The density of Al4CuRu (Cmmm) is to be brought to 5.49 g/cm³, within 0.01 g/cm³. The required biaxial strain in the (100) plane is found by runs with PBEsol, done in VASP. Runs are possible only at -1.5, -1, -0.5 and 0 %.

The starting point is -1.5 %. There, 5.52 g/cm³ is found.

The present value is too high. The side to search is set by a known relation: stretching a crystal usually lowers its density. Accordingly -1 % is used. It yields 5.49 g/cm³. The tolerance is met, so no further runs are needed.